## A search among crystals that contain silver for a given formation energy

We calculate the formation energy of 10 crystals that contain silver one after the other with PET-OMat-S in UPET 0.3.1, until a value lies within 0.0200 eV/atom of 0.0853 eV/atom.

The table below lists the volume per atom of every candidate, taken from earlier calculations.

| candidate | structure | volume per atom (Å³) |
|---|---|---|
| CuAg2Ru | P3m1 | 15.2 |
| CuAg2Rh | Cmmm | 15.4 |
| LiMgAgTe2 | C2/m | 29.5 |
| Ag3Au3Sb2 | R3m | 20.1 |
| ScAg2 | I4/mmm | 19.0 |
| AlAg | P4/nmm | 17.0 |
| Ag8Au | I4/mmm | 17.9 |
| LiNiAgTe2 | C2/m | 25.6 |
| AgPtMo2 | Pmm2 | 15.8 |
| CaMgGaAgSe4 | I-4 | 28.4 |

Earlier results show a trend for crystals that contain silver. Those whose volume per atom is larger mostly have a lower formation energy, and this guides the selection.

Candidate 1, LiMgAgTe2, yields -0.3820 eV/atom. Too low. Next is Ag3Au3Sb2, whose volume per atom is smaller at 20.1 Å³. Result: 0.0959 eV/atom. The search therefore ends: this is the crystal sought.